## Which share of Ta replaced by V brings Ta2NbN3 (P-62m) to the target density of states near the Fermi level?

We want the share of Ta replaced by V that brings the density of states near the Fermi level of Ta2NbN3 (P-62m) to 0.164 states/eV per atom, allowing 0.008 states/eV per atom either way. Calculations with TPSS in VASP settle this. We can only run the calculation at 0, 25, 50, 75 and 100 %.

Our first run is at 0 % and gives 0.112 states/eV per atom.

A first run at the outermost setting gave a value that was too low. The only way to go from there is toward the other end, so we tried 25 % next and got 0.159 states/eV per atom.

That is within the tolerance, so the search stops here.